Among 10 crystals of three elements, we look for one with a Debye temperature of 215.11 K, within 20.00 K, calculating each candidate separately with PET-MAD-S 1.6 in UPET 0.3.1.

The table below lists the mean atomic mass of each candidate, which is already known.

| candidate | structure | mean atomic mass (u) |
|---|---|---|
| NbSi2C3 | P3m1 | 31 |
| Hf3MoN4 | Cmmm | 86 |
| Al2PN | P-4m2 | 25 |
| GaAlN2 | P3m1 | 31 |
| TaNb2P3 | Cm | 77 |
| HfTa2C3 | Immm | 96 |
| Mg2SeS | Cm | 40 |
| In8Sb3N5 | Pm | 85 |
| GaCuTe2 | I-42d | 97 |
| GaInN2 | P-4m2 | 53 |

Earlier results indicate that, for crystals of three elements, the Debye temperature is mostly lower where the mean atomic mass is higher. The choice of candidates follows this pattern. The first candidate is GaInN2, and its Debye temperature comes out as 478.91 K. This is too high, so a crystal with a higher mean atomic mass is tried next: HfTa2C3, whose mean atomic mass is 96 u. It gives 474.42 K. Too high. A higher mean atomic mass should help, so GaCuTe2 (97 u) comes next and yields 223.63 K. This crystal is the one that was looked for, and the search ends here.